## Search among crystals of space group I4/mmm that contain molybdenum for a given elastic constant C33

Search among 10 crystals of space group I4/mmm that contain molybdenum for an elastic constant C33 of 367 GPa, within 6 GPa. Each candidate is calculated separately with EAM, using LAMMPS 22 Jul 2025. Earlier calculations give the mean nearest-neighbour distance for each candidate, as listed below.

| candidate | mean nearest-neighbour distance (Å) |
|---|---|
| W4Mo3 | 2.7406 |
| WMo8 | 2.7282 |
| TaW2Mo2 | 2.7506 |
| TaMo2 | 2.7624 |
| TiMo8 | 2.7189 |
| TiMo2 | 2.7493 |
| Ta2Mo5 | 2.7563 |
| TaW5Mo2 | 2.7539 |
| WMo2 | 2.7336 |
| Ta2Mo3 | 2.7641 |

Within crystals of space group I4/mmm that contain molybdenum, earlier results show that candidates with a larger mean nearest-neighbour distance mostly have a lower elastic constant C33. The next candidate is chosen accordingly.

First candidate: Ta2Mo5, with 383 GPa. Since the value exceeds the target, we move to a larger mean nearest-neighbour distance and take TaMo2, whose mean nearest-neighbour distance is 2.7624 Å. The result is 371 GPa. This crystal meets the target 367 GPa within the tolerance, so it is the one sought. The search ends after two runs.